**Which of the point defects in crystals that contain silicon has the wanted maximum gap near the Fermi level**

Among 11 point defects in crystals that contain silicon, we look for one whose maximum gap near the Fermi level is 1.3 eV, to within 0.2 eV. Each candidate is calculated separately with r2SCAN, using VASP 6.6.1. The following table gives the change in volume per atom for each candidate, as obtained in earlier calculations.

```
candidate  crystal structure                      defect  change in volume (%)
Li2SiO3               Cmc2_1  Al-doped, cell of 36 atoms                 1.119
Si3Ge5                  P3m1  Al-doped, cell of 32 atoms                 0.336
TiSi4C5                  R3m  Sb-doped, cell of 40 atoms                 2.379
Si7SnC8                F-43m                    3.12% As                 2.164
Si5Ge7                    R3   P-doped, cell of 24 atoms                -0.082
Si3GeO8                 Immm  Ga-doped, cell of 36 atoms                 2.319
Si2GeSnO8               Cmm2                     12.5% H                 4.788
LaScSi2O7                 C2                     7.14% N                 1.423
ZnSiO3                   R3m  Ga-doped, cell of 35 atoms                -0.750
SiGe2Sn                I-42d  As-doped, cell of 32 atoms                 0.688
Al2SiO5                  P-1  Zn-doped, cell of 32 atoms                 1.943
```

The choice is guided by what earlier results show for point defects in crystals that contain silicon. Within this group, a larger change in volume per atom mostly comes with a larger maximum gap near the Fermi level. Our starting candidate is Si2GeSnO8 with 12.5% H. Its maximum gap near the Fermi level turns out to be 1.9 eV. Since the value is too high, the next candidate should have a smaller change in volume per atom. We take Sb-doped TiSi4C5, with 2.379 %, which gives 1.7 eV. The result is above the target. We therefore choose a candidate with a smaller change in volume per atom, namely Si7SnC8 with 3.12% As at 2.164 %, and obtain 1.4 eV. This is close enough to the target, so we have found the crystal in question.